# Finding the pressure that gives Al5AgS8 (F-43m) a wanted volume per atom

Calculations with PET-OMat-S+D3(BJ) in UPET are used to determine the pressure at which the volume per atom of Al5AgS8 (F-43m) comes to 16.80 Å³, within a tolerance of 0.09 Å³. In answering it, we can draw only on calculations at 0, 3, 6, 9 and 12 GPa, the settings at which runs are possible.

The search opens with a run at 0 GPa, and the result is 18.18 Å³. The result up to this point is too high. It is known that pressure lowers the volume per atom, so the setting has to be shifted accordingly, and with 3 GPa the calculation gives 17.64 Å³.

The linear estimate based on the two most recent runs is about 7.7 GPa. Since 9 GPa is the nearest setting available, we calculate there and find 16.75 Å³. That is within the tolerance around the target of 16.80 Å³, which brings the search to an end.